Target: ionisation energy of 4.381 eV ± 0.070 eV among 9 films that contain sulfur. Candidates are calculated one by one with PBE in VASP.

Earlier calculations give the mean nearest-neighbour distance of each candidate:

```
candidate         crystal structure                   film  mean nearest-neighbour distance (Å)
BaS(001)                  rock salt                 16.1 Å                               3.1570
SnPbSeS(11-20)                  R3m                  6.4 Å                               2.6558
Pb3Se2S(001)                   Immm                 13.0 Å                               2.8683
In2CS(11-20)                    R3m                  7.7 Å                               2.2635
Zn3Be3Se2S4(010)                 Cm                  5.6 Å                               2.1365
LiDyS2(11-20)                  R-3m                  3.9 Å                               2.4213
CdHg2S3(11-20)                 P3m1                  6.3 Å                               2.5204
Si4SO7(010)                       –  9 Å, S at the surface                               1.6286
KScTeS(11-20)                   R3m                  4.1 Å                               2.7330
```

In earlier results for films that contain sulfur, mean nearest-neighbour distance and ionisation energy mostly move in opposite directions: a larger mean nearest-neighbour distance goes with a lower ionisation energy. The next candidate is chosen on that basis.

In2CS(11-20) is calculated first and gives 4.920 eV. The result is too high. Moving to a larger mean nearest-neighbour distance, SnPbSeS(11-20) at 2.6558 Å gives 4.366 eV. SnPbSeS(11-20) meets the target with 4.366 eV.